This search looked for a maximum atomic spin moment of 6.69 μB, within 0.01 μB, among 12 crystals that contain europium. The maximum atomic spin moment was computed candidate by candidate with PBE+U in VASP 6.6.1. The volume per atom of each candidate was known from earlier calculations and is listed below.

```
candidate     structure  volume per atom (Å³)
Eu2Ru5Si9        I4/mmm                 15.31
Eu2WB2         P4_2/mnm                 20.88
Eu2InPd2           C2/c                 25.56
EuCu12Pt          Fm-3c                 14.57
EuReNO2          I4/mcm                 12.55
EuTl4Te3         I4/mcm                 34.46
Ca9EuMg5As10         Cm                 25.38
LaEuB12          P4/mmm                 10.33
Eu3MnCoC6        P6_3/m                 14.12
Eu2RhRuGe2       Pmc2_1                 20.50
Na3LiEu2Si8        Ima2                 23.49
Eu2YMn             Pnma                 33.05
```

Among crystals that contain europium, a larger volume per atom had mostly gone with a larger maximum atomic spin moment in earlier results. The search used this as a guide, within crystals that contain europium only. For EuCu12Pt, the first candidate, the result was 6.71 μB. Too high. A smaller volume per atom was sought, and LaEuB12, at 10.33 Å³, gave 6.69 μB. It matched 6.69 μB within the tolerance, which identified it as the crystal looked for. The search took two runs.